## Looking among sheets that contain bismuth for one with a given minimum direct gap

Among 12 sheets that contain bismuth, I looked for one with a minimum direct gap of 3.155 eV (within 0.090 eV), calculating the candidates one after another with PBE+D3(BJ) in Quantum ESPRESSO 7.5.

The candidates and their mean nearest-neighbour distances, as obtained in earlier calculations, are as follows:

| candidate | form | mean nearest-neighbour distance (Å) |
|---|---|---|
| BiTeI | 3 layers | 3.1179 |
| LaBiS2O | single layer | 2.5127 |
| Bi2S3 | parallel, S over a deeper S | 2.7764 |
| CdBiClO2 | 2 layers | 2.2414 |
| SnBiSbTe4 | single layer | 3.0687 |
| LiBiCl4 | single layer | 2.6377 |
| BiTeCl | 2 layers | 2.9699 |
| NaBiCl4 | 2 layers | 2.7283 |
| BiIO | single layer | 2.6940 |
| BiBr3 | 2 layers | 2.8866 |
| Bi2Te2Se | turned 180°, Te over Bi | 3.0513 |
| BiSbS2I2 | 2 layers | 2.7599 |

Among sheets that contain bismuth, earlier results indicate that a larger mean nearest-neighbour distance usually goes with a smaller minimum direct gap. That trend is used to guide the search.

The first candidate is BiTeI, and its minimum direct gap comes out at 1.007 eV.

That is too low, so the next candidate should have a mean nearest-neighbour distance that is smaller: LaBiS2O, with 2.5127 Å. It gives 0.902 eV.

For LaBiS2O the value went the wrong way despite the rule of thumb, which shows that the mean nearest-neighbour distance alone does not decide the outcome. Even so, the search goes on. As the result lies below the target, the search continues with CdBiClO2, where the mean nearest-neighbour distance is smaller at 2.2414 Å, and obtains 3.068 eV.

That matches the target of 3.155 eV, and the search ends after three runs.